Finding the biaxial strain in the (0001) plane that gives SnSb2Te4 (R-3m) a chosen volume per atom

The aim is to find the biaxial strain in the (0001) plane at which the volume per atom of SnSb2Te4 (R-3m) reaches 32.984 Å³, within 0.070 Å³. Calculations with r2SCAN+rVV10 in the unnamed plane-wave code answer this. Only the settings -2.4, -1.2, 0, +1.2 and +2.4 % are accessible in the calculations.

Starting at -1.2 %, the calculation returns 32.259 Å³.

It is known that stretching a crystal usually gives it more volume. With the current value too low, this fixes the side on which the next setting lies. The run at 0 % gave 32.607 Å³.

A linear estimate puts the target at roughly +1.3 %. The nearest setting, +1.2 %, gives 32.945 Å³.

The target was 32.984 Å³, and this result lies within the tolerance. The search therefore ends.